The aim is to find which of 9 crystals of space group P3m1 has a mean nearest-neighbour distance of 2.431 Å, within 0.010 Å. The mean nearest-neighbour distance is calculated for one candidate at a time with r2SCAN+D3(BJ) in GPAW. The candidates and their known mean atomic mass are listed below.

```
candidate,mean atomic mass (u)
SnTeS,93
ZnBeO2,27
MgSiAs2,51
Mo2SeS3,61
Ga2TeSe,87
In2TeSe,109
ReWSe2S2,99
Al2TeSe,65
GaInTeSe2,94
```

For crystals of space group P3m1, a higher mean atomic mass has in earlier results usually been accompanied by a larger mean nearest-neighbour distance. The next candidate was selected accordingly. MgSiAs2 is calculated first and gives 2.368 Å. This result is too low, so a crystal with a higher mean atomic mass is taken next: Mo2SeS3, with 61 u. It gives 2.423 Å. As the result lies within the tolerance, the search ended with this crystal.